This section looks for the biaxial strain in the (001) plane at which the density of ZrHfO4 (Pc) comes to 8.380 g/cm³ (to within 0.008 g/cm³). The calculations use PBEsol in GPAW. Runs are possible at -1.5, -1, -0.5 and 0 % and at no other settings.

A first calculation at 0 % yields 8.321 g/cm³. As things stand the result is too low. We know that stretching a crystal usually lowers its density, and this points towards −0.5 %. That setting gives 8.377 g/cm³. The value lies inside the tolerance, so the search finishes with two runs.